Finding the biaxial strain in the (001) plane at which Sc3AlN4 (P2_1/m) reaches a target density

We sought the biaxial strain in the (001) plane at which the density of Sc3AlN4 (P2_1/m) reaches 4.47 g/cm³, within 0.01 g/cm³, using PBEsol calculations in VASP. Only the settings -3.6, -2.4, -1.2 and 0 % are accessible in the present set of runs.

We started at -3.6 %, which gives 4.56 g/cm³. At this stage the result was too high. It is known that stretching a crystal usually lowers its density, so -2.4 % was chosen next, giving 4.47 g/cm³. No further settings were tried, as this value falls within the tolerance. The search thus required two runs.